We searched for the pressure that brings the band gap of BaSrZrHfO6 (Pmmm) to 3.46 eV within 0.01 eV, using LDA in the unnamed plane-wave code. Runs are available only at 0, 2.5, 5, 7.5 and 10 GPa.

The first run, at 0 GPa, gives 3.41 eV. With the first run at an extreme setting and its value too low, the search can only continue to one side. 5 GPa gives 3.46 eV. The target, 3.46 eV, is met within tolerance, and the search ends.